Consider TiCd (P4/nmm). Calculations with r2SCAN in the unnamed plane-wave code are used to find the biaxial strain in the (001) plane at which its Fermi velocity equals 3.361 ×10⁵ m/s, to within 0.030 ×10⁵ m/s. Runs are available only at 0, +1, +2 and +3 %, and no intermediate settings may be used.

We begin at 0 % and obtain 3.694 ×10⁵ m/s. The first run sat at the very edge of the available settings, and its value came out too high. That leaves only one direction in which to move, so the next run uses +1 %. The result is 3.562 ×10⁵ m/s. That moved towards the target without reaching it, so the next run goes on to +2 % and yields 3.377 ×10⁵ m/s. This is within the tolerance of the target, so the search ends here.